**Identifying a crystal among crystals of space group Cm that contain oxygen with a required band gap**

Which of 12 crystals of space group Cm that contain oxygen has a band gap of 1.6 eV, within 0.1 eV? The band gap is calculated for one candidate at a time with PBE in the unnamed code.

The table below lists the formation energy of each candidate, taken from previous calculations.

\begin{tabular}{lr}
\hline
candidate & formation energy (eV/atom) \\
\hline
Y2HfNbO7 & -3.159 \\
HfPbO3 & -2.368 \\
NiSnBi2O6 & -1.120 \\
ZrHfSiGeO8 & -2.681 \\
MgCoO2 & -1.606 \\
Y2TaAsO8 & -2.659 \\
NaSn2HO5 & -1.368 \\
MnSnBi2O6 & -1.278 \\
Y2TaNO8 & -2.129 \\
Y2TaSbO8 & -2.722 \\
Y2TaPO8 & -2.834 \\
NaZr2HO5 & -2.614 \\
\hline
\end{tabular}

In earlier results for crystals of space group Cm that contain oxygen, the formation energy and the band gap mostly move in opposite directions, so that a higher formation energy tends to accompany a smaller band gap. This informs the choice of candidate. Calculation begins with NiSnBi2O6, which gives 0.0 eV. The value lies below the target. Moving to a lower formation energy, the next choice is MgCoO2 (formation energy: -1.606 eV/atom), with the result 0.3 eV. Since the value falls short of the target, the next candidate has a lower formation energy. This is HfPbO3 (-2.368 eV/atom), which yields 1.6 eV. This crystal therefore meets the requirement, and the search concludes after three runs.